### A worked example: the volume per atom of Si3Ge5Sn2 (I-4m2) as a function of the biaxial strain in the (100) plane

The task: find the biaxial strain in the (100) plane at which Si3Ge5Sn2 (I-4m2) has a volume per atom of 24.565 Å³, give or take 0.070 Å³. Calculations with GFN1-xTB, run in tblite 0.8.0, will answer it. For this question, the allowed settings are -1.5, 0, +1.5 and +3 %. A run at any other setting is not possible.

The first calculation, at 0 %, gives 24.966 Å³.

So far the value is too high. Since stretching a crystal usually gives it more volume, the next setting should lie on the side this points to, so we try -1.5 %. It gives 24.559 Å³.

With 24.559 Å³ at -1.5 %, we have reached the target. The search took two runs.